### Pressure needed for a chosen volume per atom in Zr2HfTiO8 (Amm2)

For Zr2HfTiO8 (Amm2), we look for the pressure that brings the volume per atom to 10.466 Å³, to within 0.040 Å³, using PBE calculations in VASP 6.6.1. The available settings are limited to 0, 4, 8, 12 and 16 GPa.

The search opens with a run at 0 GPa. The result is 11.163 Å³.
So far the result is too high, and pressure lowers the volume per atom. That points to 4 GPa, and the run there gives 10.891 Å³.
Using a straight line through the two latest runs, the estimate is about 10.3 GPa. The nearest setting available is 12 GPa. Result: 10.461 Å³.
The run at 12 GPa gives 10.461 Å³ and meets the target. The search took three runs in total.